**Screening crystals of space group Fd-3m for a target longitudinal speed of sound**

Calculations with PBE in VASP 6.6.1 were made, one candidate at a time, to find which of 13 crystals of space group Fd-3m reached a longitudinal speed of sound of 12.686 km/s, within 0.200 km/s.

Before the search, the mean nearest-neighbour distance of every candidate was available from earlier work, and these values were tabulated as follows.

| candidate | mean nearest-neighbour distance (Å) |
|---|---|
| Si3N4 | 1.816 |
| Sc2Ti2O7 | 1.999 |
| V2Pb2O7 | 2.015 |
| Ba2Ta2O7 | 2.129 |
| SnS2 | 2.602 |
| Sn3N4 | 2.147 |
| SnSe2 | 2.752 |
| TiO2 | 1.819 |
| Sr2Ta2O7 | 2.096 |
| Ta2Zn2O7 | 2.040 |
| AgSbO3 | 2.121 |
| AgPO3 | 1.874 |
| CsAlS2 | 2.715 |

Earlier results for crystals of space group Fd-3m showed that those with a larger mean nearest-neighbour distance mostly had a lower longitudinal speed of sound, and this guided the choice of candidates. First, AgSbO3 was calculated, with a result of 5.671 km/s. To bring the value up, the search moved to a smaller mean nearest-neighbour distance: Si3N4, with 1.816 Å, gave 12.583 km/s. The search therefore ended with this crystal, which came within the tolerance of the target.